## Which of the crystals of space group I4/mmm has the wanted c-axis thermal expansion coefficient at 300 K

The target is a c-axis thermal expansion coefficient at 300 K of 12.2 ×10⁻⁶/K, within 0.4 ×10⁻⁶/K. There are 10 crystals of space group I4/mmm to choose from. Candidates are calculated one by one, using PBEsol in VASP.

Earlier calculations give the shear modulus of each candidate. The table lists them.

\begin{tabular}{lr}
\hline
candidate & shear modulus (GPa) \\
\hline
VAl3 & 105 \\
Sr2Bi & 20 \\
Sc3GaN4 & 145 \\
LuAu2 & 50 \\
TaGa3 & 87 \\
Sc3AlN4 & 165 \\
Sc3InN4 & 139 \\
LuAg2 & 38 \\
Hf2Cd & 46 \\
Al3Cu & 36 \\
\hline
\end{tabular}

For crystals of space group I4/mmm, earlier results link two properties. When the shear modulus is higher, the c-axis thermal expansion coefficient at 300 K is mostly smaller. The search follows this trend.

The first candidate is Sc3AlN4. Its c-axis thermal expansion coefficient at 300 K comes out at 4.8 ×10⁻⁶/K.

The result is below the target. A crystal with a lower shear modulus is needed. VAl3 has a shear modulus of 105 GPa, and it gives 10.8 ×10⁻⁶/K.

The last two results define a straight line. That line meets the target at a shear modulus near 91 GPa. So TaGa3 is next, at 87 GPa. It yields 12.2 ×10⁻⁶/K.

That is close enough to 12.2 ×10⁻⁶/K. So this crystal is the answer. It took three runs.